The strain along [1-100] under uniaxial stress required for a target volume per atom of MnCo5Ni4 (P3m1)

The volume per atom of MnCo5Ni4 (P3m1) should reach 10.87 Å³, within 0.02 Å³. The strain along [1-100] under uniaxial stress needed for this is found from PET-OMat-S calculations in UPET 0.3.1. Calculations are available only at the following settings: -3, -1.5, 0, +1.5 and +3 %.

A first run is made at 0 %. It gives 10.79 Å³.

The value so far is too low. Since stretching a crystal usually gives it more volume, the next run uses +3 %, which gives 10.95 Å³.

By a linear estimate, the target lies at about +1.5 %. The next run uses the nearest available setting, +1.5 %, and gives 10.87 Å³.

With this value inside the tolerance, the search is complete after three runs.